# Finding the biaxial strain in the (100) plane at which Ga3AlN4 (Cm) reaches a target density

For Ga3AlN4 (Cm), the aim is to find the biaxial strain in the (100) plane at which the density comes to 5.25 g/cm³, within 0.02 g/cm³, using PBE calculations in VASP. Within this work, runs are possible at 0, +1, +2 and +3 % and at no other settings.

Starting at 0 %, the calculation gives 5.28 g/cm³.

It is known that stretching a crystal usually lowers its density. With the present value too high, the next run therefore uses +1 %, which yields 5.20 g/cm³. The search ends without a match. Between 0 % and +1 %, which are neighbours among the available settings, the result passes the target of 5.25 g/cm³, yet both values stay outside the tolerance. Of the two, 0 % comes closest, at 5.28 g/cm³, and linear interpolation places the target near +0.4 %.